### Finding the pressure at which YNbO4 (P-4m2) reaches a given density

The task is to find the pressure for which the density of YNbO4 (P-4m2) equals 6.031 g/cm³, allowing 0.010 g/cm³. Runs are done with PET-MAD-S 1.6 in UPET. We are restricted to 0, 2, 4 and 6 GPa. Any other setting cannot be run.

Starting at 0 GPa gives 5.969 g/cm³. 2 GPa next, because the value is too low and pressure raises the density. Result: 6.036 g/cm³. Inside the tolerance, so search finished. Total: two runs. By interpolation between the runs, the setting for exactly 6.031 g/cm³ is about 1.85 GPa.